# Matching a desired density across crystals of space group P-6m2

Which of 12 crystals of space group P-6m2 has a density of 15.28 g/cm³, within 0.09 g/cm³? The density is determined for one candidate at a time with SIESTA using LDA.

Listed below is the known mean atomic mass of each candidate crystal.

```
candidate  mean atomic mass (u)
PtRu3                    124.57
LiIn7                    101.34
Y2CuAgO4                  51.65
Sn2Te3Se                 116.53
InAgSn2                  115.03
NbReMo2S8                 60.62
Mo2Te2SeS                 93.02
Y5AlN6                    46.30
VReS4                     60.90
NbReS4                    67.89
TaReS4                    82.57
TaV3C4                    47.73
```

Earlier results for crystals of space group P-6m2 show that those with a higher mean atomic mass mostly have a higher density, and this trend guided the choice of candidates. The first candidate is Sn2Te3Se, whose density comes out as 6.78 g/cm³. As the result falls short of the target, the search turns to a crystal with a higher mean atomic mass, namely PtRu3 (124.57 u), and obtains 15.25 g/cm³. The crystal thus satisfies the requirement, and the search concluded after two runs.